Finding a crystal with a chosen bulk modulus among crystals that contain carbon

Which of 11 crystals that contain carbon has a bulk modulus of 201.5 GPa, within 10.0 GPa? To find out, we calculate the bulk modulus of one candidate after another with GFN1-xTB in tblite.

For each candidate, the volume per atom is already known from previous calculations. The values are:

| candidate | structure | volume per atom (Å³) |
|---|---|---|
| Si6Ge4SnC | Cm | 21.1 |
| SiGeC14 | Imm2 | 7.1 |
| Ti4VC5 | R-3m | 9.4 |
| SiC5 | P-3m1 | 7.3 |
| SiC7 | P-43m | 7.0 |
| V5CN4 | I4/m | 8.4 |
| Si4SnC5 | R3m | 11.7 |
| NbSi3C4 | P3m1 | 11.9 |
| Si5SnC6 | R3 | 11.6 |
| Ge3C | P-4m2 | 18.3 |
| Ti2VC3 | Immm | 9.2 |

Among crystals that contain carbon, a larger volume per atom has mostly gone together with a lower bulk modulus in earlier results. The search uses this as a guide. A first calculation, for SiC5, yields 361.4 GPa. That is above the target, so we choose NbSi3C4, whose volume per atom of 11.9 Å³ is larger. It gives 171.5 GPa. From a linear estimate through the last two results, the target lies near a volume per atom of 11.2 Å³. The closest remaining candidate is Si5SnC6, at 11.6 Å³, which gives 192.4 GPa. The search is complete after three runs, with this crystal as the result.